## Searching over the share of Rb replaced by K for a wanted volume per atom of Rb3Bi (Fm-3m)

Our goal is a volume per atom of 46.06 Å³ for Rb3Bi (Fm-3m), within 0.30 Å³, and the setting we can change is the share of Rb replaced by K. We find it by running PBE+D3 calculations in GPAW. We cannot choose any setting we like here. The only ones we can run are 0, 33.3, 66.7 and 100 %.

Our first calculation is at 66.7 %, and the result is 41.32 Å³. The value is below the target. With only one result, we do not yet know which direction raises it, so we try 100 % next and get 39.93 Å³. The last step went the wrong way, so the next run is at 33.3 %, on the other side. It gives 43.79 Å³. We moved in the right direction, but not far enough. So we go on to 0 % and get 46.24 Å³. That result lies within the tolerance, and we can stop here. The search took four runs.